Using HSE06 in the unnamed code, we look through 14 bismuth-doped crystals one by one for a change in volume per atom of 0.5 %, within 0.1 %.

We already have the distances to the site's neighbours of all the candidates from earlier work:

```
candidate    crystal structure                      defect  mean distance to neighbours (Å)
MoN                    WC type  Bi-doped, cell of 36 atoms                           2.4031
Ti5Sn3                P6_3/mcm  Bi-doped, cell of 32 atoms                           2.9462
TaGe2                   P6_222  Bi-doped, cell of 27 atoms                           2.8949
Mg2SiO4                  P-3m1  Bi-doped, cell of 42 atoms                           2.0826
BaYAgTe3                  Cmcm  Bi-doped, cell of 36 atoms                           3.0779
NiSi2                 fluorite  Bi-doped, cell of 48 atoms                           2.7273
InTe                 rock salt  Bi-doped, cell of 32 atoms                           3.1427
In2Ge2O7                  C2/m  Bi-doped, cell of 33 atoms                           2.0655
HfC                  rock salt  Bi-doped, cell of 32 atoms                           2.4077
Si                        Cmcm  Bi-doped, cell of 60 atoms                           2.6531
Ba2SnO4                 I4/mmm  Bi-doped, cell of 35 atoms                           2.1938
NbC                  rock salt  Bi-doped, cell of 32 atoms                           2.3303
RhSn2                   I4/mcm  Bi-doped, cell of 24 atoms                           3.2549
CuAgHgSiSe4                I-4  Bi-doped, cell of 32 atoms                           2.8485
```

Earlier results for bismuth-doped crystals show that those with a larger distance to the site's neighbours mostly have a smaller change in volume per atom, which guides the choice.

A first calculation, for Bi-doped BaYAgTe3, yields a change in volume per atom of -0.1 %. Too low, then, so we look for a smaller distance to the site's neighbours and pick Bi-doped Ti5Sn3 (2.9462 Å). The result is 0.5 %. That matches the target of 0.5 %, and the search stops after two runs.